At which biaxial strain in the (0001) plane does the mean nearest-neighbour distance of Si5Ge (P3m1) reach 2.368 Å, within 0.001 Å? We answer this with MS2 calculations in GPAW 26.7.0. Only the settings 0, +0.75, +1.5 and +2.25 % are available for runs.

The search begins at 0 %, with a result of 2.359 Å. The value so far is too low. Since stretching a crystal usually moves its atoms apart, the next run uses +0.75 %. It gives 2.364 Å. From the last two runs, a linear estimate gives roughly +1.35 %. The nearest setting is +1.5 %, with a result of 2.368 Å. This falls within the tolerance. The search is complete after three runs.

The following table summarizes every run in the order in which it was performed.

```
strain (%)  mean nearest-neighbour distance (Å)
0                                         2.359
0.75                                      2.364
1.5                                       2.368
```